For Bi2Se3 (R-3m), we look for the biaxial strain in the (0001) plane that brings the in-plane stress to 0.8 GPa, allowing a tolerance of 0.2 GPa. Each run is a PBE+D3(BJ) calculation in VASP. For this question, results are available only for -2, -1, +1 and +2 %.

We begin at +2 %, which gives 1.6 GPa. We know that more stretching needs more tensile stress. With the current value too high, this points to +1 % as the next setting, and the run there gives 0.8 GPa. The result is within the tolerance of the target value, so no further runs are needed. In total the search took two runs.